### Screening films with (11-20) faces that contain tin for a target electron affinity

Task: find which of 13 films with (11-20) faces that contain tin has an electron affinity of 2.9 eV, within 0.1 eV. Electron affinity is calculated one candidate at a time with r2SCAN in VASP. Crystal structures were relaxed beforehand with PBEsol.

The table lists the band gap of every candidate, taken from earlier calculations.

```
candidate          crystal structure             film  band gap (eV)
SnPbTeS(11-20)                   R3m            8.6 Å            1.1
Sn2PbSe3(11-20)                P-3m1            4.2 Å            1.5
GeSnTeS(11-20)                   R3m            6.2 Å            0.5
Sn2TeS(11-20)                   R-3m            8.5 Å            0.8
GeSn4Te5(11-20)                 R-3m            4.4 Å            0.7
Ge4SnTe4S(11-20)                 R3m            6.3 Å            0.5
Si2GeSn(11-20)                  P3m1  4.1 Å, H-capped            2.8
SiSnC2(11-20)                    R3m           10.0 Å            0.6
ZnSnBi2(11-20)                   R3m            4.6 Å            0.4
SnGeSiC(11-20)                  P3m1            7.4 Å            0.5
SiSn(11-20)                     P3m1  4.2 Å, H-capped            2.2
Ge4SnTe2S3(11-20)                R3m            8.1 Å            0.9
Ge2Sn(11-20)                   P-3m1  4.2 Å, H-capped            1.9
```

Among films with (11-20) faces that contain tin, a larger band gap has mostly gone with a smaller electron affinity in earlier results. The search uses this to choose candidates.

The first candidate is Ge4SnTe4S(11-20), with an electron affinity of 4.2 eV. The result is above target. Next is SiSn(11-20), with a larger band gap of 2.2 eV, giving 2.9 eV. This is close enough to 2.9 eV. The crystal sought has been found after two runs.